### Lattice parameter a of CaTe (rock salt) as a function of pressure

The target is a lattice parameter a of 6.2230 Å ± 0.0040 Å for CaTe (rock salt). The required pressure is found from PBEsol runs in GPAW. The accessible settings are restricted to 0, 0.5, 1 and 1.5 GPa.

At 0.5 GPa, the result is 6.2723 Å.

The current value is too high, and pressure usually shortens the lattice parameters. The search therefore moves to 1.5 GPa, with 6.2258 Å.

This is within tolerance of the target, and no further runs are needed.